Using VASP 6.6.1 with r2SCAN, I looked for the strain along [010] under uniaxial stress at which the uniaxial stress of GeSn (Imm2) came to 1.657 GPa, allowing a deviation of 0.200 GPa. The calculations could only be run at -2, -1, +1 and +2 %.

Starting at −1 %, I got −0.904 GPa. The result so far was too low, and more stretching needs more tensile stress. That pointed to +2 % as the next setting, which gave 1.654 GPa. Since that was close enough to 1.657 GPa, no further runs were needed.